Which of 9 crystals of four elements has a volume per atom of 11.11 Å³, to within 0.70 Å³? The volume per atom is calculated with AM05 in SIESTA, one candidate at a time.

The candidates, with their known mean atomic mass:

| candidate | structure | mean atomic mass (u) |
|---|---|---|
| Zr2HfTiO8 | C222 | 44.73 |
| Lu2CoRu5B4 | Cmmm | 79.79 |
| Zr3Hf2TaN6 | P3m1 | 74.64 |
| Ba6LiBiN2 | P-6m2 | 106.79 |
| HfTiV2O8 | Cmm2 | 38.02 |
| HfSnPb2O6 | I4mm | 80.76 |
| Zn4Te2SeS | C2/m | 78.47 |
| CsPH2O4 | P2_1/m | 28.74 |
| BeCd3Te2Se2 | P3m1 | 94.92 |

Among crystals of four elements, a higher mean atomic mass has mostly gone with a larger volume per atom in earlier results. The search uses this as a guide, within crystals of four elements.

The first candidate is Lu2CoRu5B4, with a volume per atom of 12.32 Å³. Since the value is too high, Zr3Hf2TaN6 is chosen for its lower mean atomic mass of 74.64 u. Its result is 11.43 Å³. This crystal is the one sought. The search is complete after two runs.